The longitudinal speed of sound of CuCl (zinc blende) depends on the share of Cl replaced by Br. We look for the share of Cl replaced by Br at which it equals 3.869 km/s, within 0.030 km/s. All runs use PET-OMAD-S+D3(BJ) in UPET. The calculations are limited to the settings 0, 25, 50, 75 and 100 %.

Step 1: run at 0 %. The value is 4.148 km/s.

The first setting lies at the end of the range. Its value is too high. So the search continues on the one side that is left, with 50 %. This gives 3.878 km/s. This lies within the tolerance, so we are done.